Among 12 crystals of three elements, one is sought whose Debye temperature equals 267.6 K to within 10.0 K. Calculations with SevenNet-l3i5 in SevenNet are made for a single candidate at a time.

The candidates and their mean nearest-neighbour distance, as obtained in earlier calculations, are tabulated below.

```
candidate,structure,mean nearest-neighbour distance (Å)
HfGa6W,C2/m,2.6995
Cu6PdSn,P4/mmm,2.6439
Ni5SiAs,P4/mmm,2.4086
Cd4PbS5,C2/m,2.7429
RuMoSi,half-Heusler,2.5023
CoAu2Rh,C2/m,2.6982
Cd4Te3S,Pmm2,2.7289
Zn2Cd3Te5,R3m,2.7706
NbW2Mo2,Cm,2.7046
TaWC,R3m,2.1355
Si4PbC5,I-4,1.9299
Co5CuRu,P-6m2,2.4948
```

The choice is guided by earlier results for crystals of three elements, in which a larger mean nearest-neighbour distance usually accompanies a lower Debye temperature. The search starts with Si4PbC5, which gives 660.9 K. Since the result is above the target, CoAu2Rh is chosen next for its larger mean nearest-neighbour distance of 2.6982 Å. Its result is 220.7 K. Linear estimate from the last two results: mean nearest-neighbour distance about 2.6163 Å. Closest remaining candidate: Cu6PdSn, at 2.6439 Å. Result: 274.6 K. This crystal is therefore the one being looked for.